The question is which of 11 crystals of three elements has an effective electron mass of 0.22 mₑ, within 0.03 mₑ. The effective electron mass is calculated with PBEsol in CP2K, one candidate at a time. Structures were not relaxed in this step. They had been relaxed beforehand with r2SCAN.

Known values of the band gap from earlier calculations are listed for all candidates.

| candidate | structure | band gap (eV) |
|---|---|---|
| CaSnO3 | cubic perovskite | 1.532 |
| Si2GeN4 | R3m | 2.534 |
| InSbO4 | P3_121 | 1.760 |
| SiGeO4 | Cmmm | 2.980 |
| LiAsF6 | R-3 | 5.465 |
| CsAsF6 | R-3 | 5.612 |
| GeSnO4 | P2_1/c | 0.944 |
| HfZnO3 | R-3 | 3.830 |
| LaLuO3 | R-3c | 3.671 |
| LiAuBr2 | R-3m | 0.576 |
| CaTeO4 | Cmcm | 2.474 |

For crystals of three elements, earlier results link the band gap to the effective electron mass. A larger band gap mostly means a larger effective electron mass. Candidates are chosen accordingly.

The first calculation is for SiGeO4. The result is 0.34 mₑ.

The value lies above the target. So the next candidate should have a smaller band gap. CaTeO4 is chosen, at 2.474 eV. Its result is 0.48 mₑ.

With CaTeO4, the value moved the wrong way. So the band gap alone does not decide the outcome. Since the value is too high, LiAuBr2 follows. Its band gap of 0.576 eV is smaller. The calculation gives 0.23 mₑ.

The condition is fulfilled by this crystal. No further candidates are examined.